At which biaxial strain in the (100) plane does the strain normal to the plane of Ti2AlGa (Cmmm) reach 1.1 %, within 0.1 %? This section answers the question with PET-OMat-S calculations in UPET. Keep in mind that the settings are fixed in advance. Only -1.5, -0.75, +0.75 and +1.5 % can be used.

At -1.5 %, the first run gives a value of 1.3 %. We know that a crystal that is stretched in a plane usually gets thinner across it. With the current value too high, this points to +0.75 % as the next setting, which gives -0.6 %. Since the results at -1.5 % and +0.75 % lie on either side of the target, we try -0.75 %, which lies between them. This gives 0.7 %. Since -1.5 % and -0.75 % are neighbours and their results bracket 1.1 % without either being close enough, no setting satisfies the tolerance. We report -1.5 % as the closest, with 1.3 %, and note that linear interpolation gives about -1.25 % for the target.